### Searching among films with (010) faces for a chosen ionisation energy

Suppose we need a crystal with an ionisation energy of 5.405 eV, within 0.200 eV, from a set of 12 films with (010) faces. Calculations with PBEsol in Quantum ESPRESSO are done for one candidate after another. The following table gives the band gap of the candidates, as found in earlier calculations.

| candidate | crystal structure | film | band gap (eV) |
|---|---|---|---|
| TlBiCl4(010) | Cmmm | 20.2 Å | 1.7 |
| SrCl2(010) | – | 13 Å, Cl at the surface | 5.0 |
| SiO2(010) | Pna2_1 | 14.1 Å | 3.8 |
| RbYCdAs2(010) | Cmc2_1 | 15.0 Å | 0.4 |
| BaCSNCl(010) | P2_1/m | 11.4 Å | 3.9 |
| Ba2LaTaO6(010) | C2/m | 9.1 Å | 2.2 |
| CsInTe3(010) | P2_1/c | 19.9 Å | 1.0 |
| MgSnO2(010) | P2_1/m | 7.0 Å | 1.7 |
| BaSr4O5(010) | Immm | 10.4 Å | 2.4 |
| GaInN2(010) | – | 12 Å, In at the surface | 0.5 |
| Y2ScAlN4(010) | C2/m | 8.1 Å | 0.6 |
| Rb2K3Cl5(010) | C2/m | 8.0 Å | 4.2 |

For films with (010) faces, a larger band gap mostly goes with a higher ionisation energy, as earlier results show. We use this to choose among the candidates.

The search opens with CsInTe3(010), whose ionisation energy is 4.283 eV. That falls short, so a crystal with a larger band gap is next. For Ba2LaTaO6(010), with a band gap of 2.2 eV, we find 5.071 eV. From a linear estimate based on the last two candidates, a band gap of about 2.7 eV should meet the target. The nearest remaining crystal is BaSr4O5(010), with 2.4 eV, and its result is 3.548 eV. Here the rule of thumb fails: BaSr4O5(010) lies further from the target, which shows that the band gap is not the only factor. Being below the target, this points to a larger band gap, so we try Rb2K3Cl5(010) at 4.2 eV. It yields 5.480 eV. The result agrees with 5.405 eV within the tolerance, so this is the crystal that was sought.